Target: a volume per atom of 16.318 Å³ (tolerance 0.050 Å³) for Ti2Pb2P3F3 (Pmmm), to be reached by adjusting the biaxial strain in the (001) plane. Method PBEsol, code VASP 6.6.1. The choice of setting is restricted to -4.5, -3, -1.5 and 0 %.

A first calculation at -1.5 % yields 16.991 Å³. Stretching a crystal usually gives it more volume. With the value too high, -3 % is the next setting, and it yields 16.663 Å³.

A straight line through the last two runs reaches the target at about -4.6 %. The nearest available setting is -4.5 %, which gives 16.345 Å³. This is within the tolerance, and the search ends after three runs.